We have 9 crystals that contain sodium and want the one whose maximum zone-centre phonon frequency without LO shift is 133.03 cm⁻¹, within 30.00 cm⁻¹. Each candidate gets its own PET-OMAD-S calculation in UPET, one after another.

The table below gives the mean atomic mass, which we already have for each candidate.

| candidate | structure | mean atomic mass (u) |
|---|---|---|
| NaYBi6 | P4/mmm | 170.72 |
| Na2MoSnO6 | R-3 | 35.66 |
| KNa2 | P6_3/mmc | 28.36 |
| NaCNO | R3m | 16.25 |
| NaTaN2 | R-3m | 57.99 |
| Na2Cu2TeSe | P4mm | 63.27 |
| KNaTe | P4/nmm | 63.23 |
| NaSrP | P-62m | 47.19 |
| NaScSe2 | R-3m | 56.47 |

Earlier results for crystals that contain sodium show that a higher mean atomic mass mostly goes with a lower maximum zone-centre phonon frequency without LO shift, and we use that to pick the next candidate.

First up is Na2MoSnO6, which gives 859.24 cm⁻¹. We're above the target, so we pick Na2Cu2TeSe, whose mean atomic mass of 63.27 u is higher. That gives 180.89 cm⁻¹. The result is too high, so a crystal with a higher mean atomic mass comes next: NaYBi6, with a mean atomic mass of 170.72 u. It gives 135.69 cm⁻¹. This is the one we wanted, and the search ends after three runs.